Control of the ionisation energy of GaAs (zinc blende) by thickness of a film with (110) faces

At which thickness of a film with (110) faces does the ionisation energy of GaAs (zinc blende) reach 5.234 eV, within 0.020 eV? We answer this with PBEsol+D3(BJ) calculations in VASP. Structures were relaxed beforehand with PBEsol. Calculations are available only at 4, 6, 8 and 10 Å.

At 8 Å, the result is 4.971 eV. This is too low, and one run does not show the direction, so a second run follows at 4 Å. It gives 5.233 eV. This meets the target of 5.234 eV within tolerance, ending the search after two runs.